# A search among crystals of two elements for a given density

Which of 15 crystals of two elements has a density of 2.826 g/cm³, within 0.300 g/cm³? The density is calculated with r2SCAN+rVV10 in VASP 6.6.1, one candidate at a time.

The mean atomic mass of each candidate is already known and is listed below.

\begin{tabular}{lrr}
\hline
candidate & structure & mean atomic mass (u) \\
\hline
TiMo2 & I4/mmm & 79.92 \\
MgAg3 & Cu3Au type & 86.98 \\
HgSe & Pnma & 139.78 \\
CsAu & CsCl type & 164.94 \\
CsF & rock salt & 75.95 \\
Pd3Rh & Cu3Au type & 105.54 \\
PdTe & rock salt & 117.01 \\
Mo2N & R-3m & 68.64 \\
InS & P-6m2 & 73.44 \\
V3Ru & Cmcm & 63.47 \\
Cu2O & Pn-3m & 47.70 \\
Se2C & rutile & 56.65 \\
Tl2O & R-3m & 141.59 \\
Si7Ge & P3m1 & 33.65 \\
YTl3 & Cu3Au type & 175.51 \\
\hline
\end{tabular}

In earlier results for crystals of two elements, the density is mostly higher when the mean atomic mass is higher. This relation is used to select the next candidate.

The search starts with CsF, which gives 4.781 g/cm³.

This is above the target, so the next candidate has a lower mean atomic mass: Cu2O, with a mean atomic mass of 47.70 u. It gives 6.218 g/cm³.

The result of Cu2O did not follow the working rule and moved away from the target. Other factors besides the mean atomic mass are involved, and further candidates are calculated. With the result too high, the search turns to a lower mean atomic mass. Si7Ge, with 33.65 u, gives 2.750 g/cm³.

The search ends here, since this crystal meets the target within the tolerance.